This page records a search for the biaxial strain in the (0001) plane that brings the band gap of YGaN2 (P3m1) to 0.976 eV (tolerance 0.020 eV), using PBEsol in the unnamed code. The only settings available for runs are -2.4, -1.2, 0, +1.2 and +2.4 %.

First run: 0 %, result 0.921 eV. The value is below the target. To see which direction raises it, I ran -1.2 % next and got 0.976 eV. This lies within the tolerance, which ends the search after two runs.